### Finding the strain along [001] under uniaxial stress that gives Fe3NiPt (P4mm) a chosen mean nearest-neighbour distance

At which strain along [001] under uniaxial stress does the mean nearest-neighbour distance of Fe3NiPt (P4mm) come to 2.503 Å? The tolerance is 0.001 Å. To answer this, I ran PBEsol calculations in VASP. Runs are possible only at the following settings: 0, +0.8, +1.6 and +2.4 %.

The first run, at +0.8 %, gives 2.501 Å. So far the result is too low. Since stretching a crystal usually moves its atoms apart, the next setting should be +1.6 %. The run with +1.6 % gives 2.503 Å. The target of 2.503 Å is met within the tolerance. The search took two runs.